Question: which of these 9 crystals of space group R-3 reaches a minimum direct gap of 4.543 eV, within 0.100 eV? I answer it by calculating candidates one by one with PBEsol in VASP.

From earlier calculations, the candidates have the following formation energies.

| candidate | formation energy (eV/atom) |
|---|---|
| NbBiH2O6 | -1.3837 |
| TiZnF6 | -3.0118 |
| Cu3BiS3 | -0.2239 |
| La2AlInO6 | -2.9882 |
| Na2MoSiO6 | -2.2540 |
| La2MgHfO6 | -3.4609 |
| AgPO3 | -1.4616 |
| TlAgGe2O6 | -1.1158 |
| Na2SnTeO6 | -1.5514 |

Earlier results for crystals of space group R-3 show that those with a higher formation energy mostly have a smaller minimum direct gap. I use this to choose the next candidate. First I calculate TiZnF6: 4.254 eV. The value is too low, so the next candidate is La2MgHfO6, with a lower formation energy of -3.4609 eV/atom. It yields 4.544 eV. The result is within the tolerance, so this is the crystal I wanted.